A search among crystals that contain vanadium for a prescribed density

This search examines 16 crystals that contain vanadium for a density of 5.7 g/cm³, with a tolerance of 0.2 g/cm³. Each candidate is calculated individually with WC, using SIESTA 5.4.2.

The candidates are listed below together with their mean atomic mass, which is known beforehand.

| candidate | structure | mean atomic mass (u) |
|---|---|---|
| SrVO3 | cubic perovskite | 37.3 |
| HfVCN | R3m | 63.9 |
| V3S4 | P6_3/m | 40.2 |
| TiNbV2Si4 | Pmm2 | 44.4 |
| VPd3 | I4/mmm | 92.6 |
| Ta3VSe10 | Amm2 | 98.8 |
| TaNbV2Si4 | Pmmm | 61.0 |
| ScVO4 | I4_1/amd | 26.6 |
| NbVO4 | Cmmm | 34.6 |
| ZrVC2 | R-3m | 41.5 |
| ZrVPd2Si4 | Pmmm | 58.4 |
| TiV2WO8 | Pm | 38.5 |
| VC | WC type | 31.5 |
| Nb3V3Sn2 | R32 | 83.6 |
| VN | rock salt | 32.5 |
| VH2 | fluorite | 17.7 |

In earlier results for crystals that contain vanadium, the crystals with a higher mean atomic mass mostly also have a higher density. The search makes use of this. Starting with ZrVPd2Si4, one obtains a density of 6.7 g/cm³. As the result exceeds the target, the next candidate should have a lower mean atomic mass. ZrVC2, at 41.5 u, is chosen and yields 6.4 g/cm³. This is too high, so a crystal with a lower mean atomic mass is taken next. The choice is VN, with a mean atomic mass of 32.5 u, and it gives 6.3 g/cm³. The value is above the target. A lower mean atomic mass is therefore sought, and ScVO4 (26.6 u) is calculated next, giving 3.8 g/cm³. A linear estimate from the last two results places the target near a mean atomic mass of 31.1 u. The nearest remaining candidate is VC, with 31.5 u, which yields 5.7 g/cm³. It is thus the crystal that was sought, and the search ends here.